Which of 13 crystals of space group Cmmm has a volume per atom of 11.25 Å³ within 1.00 Å³? Volume per atom is calculated one candidate at a time with PBE in VASP.

Known mean atomic mass of each candidate:

| candidate | mean atomic mass (u) |
|---|---|
| Ta2Al5 | 71.0 |
| SrZn2Tl2 | 125.4 |
| Sn2TeO2 | 79.4 |
| GaIn3SbN | 91.7 |
| ScGa5S | 60.8 |
| Al3BN2 | 20.0 |
| RbH3 | 22.1 |
| Na3YbGeSe | 65.6 |
| Pd | 106.4 |
| SnTe2 | 124.6 |
| TaW2N4 | 86.4 |
| Sn3TeS2 | 91.3 |
| Al5P2 | 28.1 |

The search is guided by earlier results for crystals of space group Cmmm: where the mean atomic mass is higher, the volume per atom is mostly larger as well.

For Sn2TeO2, the first candidate, volume per atom is 23.79 Å³.

The value is above the target, so the next candidate has a lower mean atomic mass. This is Al5P2 (28.1 u), which gives 18.41 Å³.

Above the target, so a lower mean atomic mass is tried next. Al3BN2, at 20.0 u, gives 11.06 Å³.

This crystal is the one looked for, and the search ends here.